# Search over share of Se replaced by Te for a wanted lattice parameter a in TiMoSe4 (single layer)

At which share of Se replaced by Te does the lattice parameter a of TiMoSe4 (single layer) reach 3.49 Å, within 0.01 Å? Answered by MACE-MPA-0 calculations in MACE 0.3.16. Runs are possible only at 0, 12.5, 50 and 100 %.

The first setting, 100 %, gives 3.58 Å. Since the first run already sat at an end of the range and came out too high, the search can only move the other way. 12.5 % gives 3.41 Å. A straight line through the last two results points to about 54 %. 50 % is the nearest setting and gives 3.48 Å. This lies within tolerance. No further runs are needed.